**Tuning the density of Cs2O (R-3m) by share of Cs replaced by Rb**

The aim was to find the share of Cs replaced by Rb at which the density of Cs2O (R-3m) came to 4.30 g/cm³, within 0.05 g/cm³. The runs used PBEsol in VASP. Only a fixed set of settings was available for the simulations: 0, 25, 62.5 and 87.5 %.

The initial run was made at 62.5 % and gave 3.80 g/cm³. Since the result fell short and a single run said nothing about the direction, 25 % was tried next. It gave 4.29 g/cm³. This matched 4.30 g/cm³ closely enough, and the search was complete.